Goal: a volume per atom of 23.89 Å³ for AlAgSe2 (I-42d), within 0.08 Å³, by choice of biaxial strain in the (110) plane. The runs are done with PET-MAD-S 1.6 in UPET 0.3.1. Only the settings -3, -1.5, 0, +1.5 and +3 % are available for runs.

A first run at +3 % returns 25.41 Å³. It is known that stretching a crystal usually gives it more volume. The value so far is too high, so the next run uses +1.5 %, with a result of 25.00 Å³. The last two runs define a line that meets the target near −2.6 %. Running at −3 %, the nearest setting, gives 23.85 Å³. With 23.85 Å³ at −3 %, the target of 23.89 Å³ is met after three runs.